### Searching over the biaxial strain in the (100) plane for a target strain normal to the plane in Al3In2P5 (Imm2)

This section shows how the biaxial strain in the (100) plane needed for a strain normal to the plane of −0.617 % in Al3In2P5 (Imm2) can be found by calculation. We accept a deviation of 0.100 % and use PBEsol in Quantum ESPRESSO. It should be kept in mind that runs are possible at -2, -1, +1 and +2 % and at no other settings.

Our starting point is −2 %, which gives 1.473 %.

The current value is too high. From physics we expect the following: a crystal that is stretched in a plane usually gets thinner across it. Following this, we continue with −1 % and obtain 0.710 %.

A straight line through the last two results reaches the target at about +0.7 %. The nearest available setting is +1 %, which gives −0.659 %.

This is within the tolerance of the target, so the search ends here after three runs.